The search covers 9 crystals of space group P-6m2 that contain selenium, with a target minimum direct gap of 2.2 eV and a tolerance of 0.1 eV. Calculations are made with G0W0@PBE in VASP 6.6.1, one candidate at a time. The crystal structures were relaxed with PBE+D3(BJ) before these calculations. The mean atomic mass, already known for each candidate, is listed below.

```
candidate	mean atomic mass (u)
WSeS	98
WMoSe4	99
Al2SeS	41
GaInSeS	74
Ga2TeSe	87
Mo2Se3S	77
WTeSe	130
Al2TeSe	65
MoTeSe	101
```

Earlier results for crystals of space group P-6m2 that contain selenium show that those with a higher mean atomic mass mostly have a smaller minimum direct gap. This is used to guide the choice of candidates.

1. The first candidate is Al2SeS, with a minimum direct gap of 3.3 eV.
2. The result is too high. Mo2Se3S, whose mean atomic mass is higher at 77 u, follows and gives 1.3 eV.
3. The linear estimate based on the last two results is a mean atomic mass of 61 u. Al2TeSe, with 65 u, is the closest candidate left, and 2.2 eV is obtained.

This matches 2.2 eV within the tolerance, so the search is concluded with this crystal.